The question addressed here is which biaxial strain in the (110) plane gives SrTaO3 (cubic perovskite) a density of 7.86 g/cm³, to within 0.02 g/cm³. Runs are carried out with r2SCAN in VASP. The set of permitted settings is limited to 0, +1.5, +3 and +4.5 %, and any run must use one of these.

The search begins at 0 %, where the value is 7.98 g/cm³.
The value so far is too high. Since stretching a crystal usually lowers its density, the next setting lies on the side this indicates, and +1.5 % gives 7.86 g/cm³.
This falls within tolerance, so the search is complete after two runs.